Here we search 11 crystals that contain gallium for a minimum direct gap of 2.79 eV, to within 0.20 eV. Each candidate is calculated in turn with LDA, using GPAW.

Here is the mean nearest-neighbour distance for each candidate, taken from earlier calculations.

```
candidate    structure  mean nearest-neighbour distance (Å)
Al2GaInP4        P-42m                                 2.38
Ga2CdSe4           I-4                                 2.44
AlGa2In2As5         Cm                                 2.47
GaInSe2         P6_3mc                                 2.53
Al3GaO6             R3                                 1.86
GaBO3             R-3c                                 1.50
AlGa2InAs4       P-4m2                                 2.46
ScGaN2            R-3m                                 2.15
Ga3AlAs4         P-4m2                                 2.44
GaB3AsN3            Cm                                 1.56
GaInP2           P-4m2                                 2.41
```

For crystals that contain gallium, earlier data suggest the mean nearest-neighbour distance and the minimum direct gap mostly move in opposite directions: a larger mean nearest-neighbour distance usually means a smaller minimum direct gap. This steers the search.

The first candidate is Ga2CdSe4, with a minimum direct gap of 1.30 eV.

The result is below the target. Moving to a smaller mean nearest-neighbour distance, we try ScGaN2 (2.15 Å), which gives 2.88 eV.

This crystal fits the target, and the search ends here.